**Searching crystals that contain cadmium for a given band gap**

Here the search is over 11 crystals that contain cadmium for a band gap of 2.55 eV, allowing 0.20 eV. The calculations are done one at a time with PBE0@PBE in GPAW 26.7.0. The atomic positions and cell shapes were taken from a prior PBE relaxation. The table below lists the mean atomic mass of each candidate, which is known in advance.

| candidate | structure | mean atomic mass (u) |
|---|---|---|
| ZnAl4CdO8 | F-43m | 29.6 |
| Cd4Te3Se | P-43m | 113.9 |
| Cd2Sb2O7 | Fd-3m | 52.8 |
| Tl2CdSnTe4 | I-42m | 143.8 |
| CaCdAsI | Pmm2 | 88.6 |
| Mg2CdO3 | Immm | 34.8 |
| MgCd3S4 | Amm2 | 61.2 |
| ZnCd2SeS2 | P3m1 | 72.2 |
| Zn3CdTeSe3 | Pmm2 | 84.1 |
| Cd5Te2Se3 | Imm2 | 105.4 |
| ZnCdW2O8 | P2 | 56.1 |

Earlier results show that, for crystals that contain cadmium, those with a higher mean atomic mass mostly have a smaller band gap. The choice of candidates follows this. The first candidate, Cd5Te2Se3, gives 1.60 eV. That falls short, so the next candidate is CaCdAsI, with a lower mean atomic mass of 88.6 u. Its result is 2.37 eV. With this result the crystal counts as a match for 2.55 eV, and no further candidates need to be checked.